### Screening crystals that contain tin for a chosen density

Out of 11 crystals that contain tin, we want the one with a density of 4.12 g/cm³, within 0.30 g/cm³. Candidates are calculated in turn with HSE06, using the unnamed code. For all candidates the mean atomic mass is known in advance:

| candidate | structure | mean atomic mass (u) |
|---|---|---|
| CoAuSn | I4/mmm | 124.87 |
| CdCu2SnS4 | I-42m | 60.81 |
| Zn2SiSnP4 | I-4 | 50.18 |
| SnSe | CsCl type | 98.84 |
| Ca2SnO4 | Pbam | 37.55 |
| Ge5Sn | Imm2 | 80.31 |
| CsSnBr3 | Pnma | 98.27 |
| CuAgHgSnSe4 | I-4 | 100.83 |
| Cr6GeSn | P-3m1 | 62.91 |
| NiAuSn2 | P-3m1 | 123.27 |
| CoSn | P6/mmm | 88.82 |

We can use what is known for crystals that contain tin. In earlier results, those with a higher mean atomic mass mostly had a higher density, so that is how we pick.

1. The first calculation, for NiAuSn2, gives a density of 10.54 g/cm³.
2. That is too high, so the next pick has a lower mean atomic mass: CdCu2SnS4, at 60.81 u. It gives 4.69 g/cm³.
3. Drawing a line through the last two points, the target sits near a mean atomic mass of 54.72 u. Zn2SiSnP4 comes closest with 50.18 u and gives 3.99 g/cm³.

This is the crystal we were after, found after three runs.